We want the share of Ti replaced by Nb at which TiAl3 (Cu3Au type) has a density of 4.55 g/cm³, to within 0.06 g/cm³, and we find it with MACE-MPA-0 calculations in MACE 0.3.16. The choice is limited to the settings that can actually be calculated, namely 0, 25, 50, 75 and 100 %.

We start at 25 % and get 3.73 g/cm³. It is too low so far, but one run alone cannot tell us which way to move. A second run at 50 % gives 4.01 g/cm³. The last two runs, joined by a straight line, reach the target at roughly 98 %. So the next run is at 100 %, the nearest setting available, giving 4.54 g/cm³. That is within the tolerance, so the search ends here after three runs.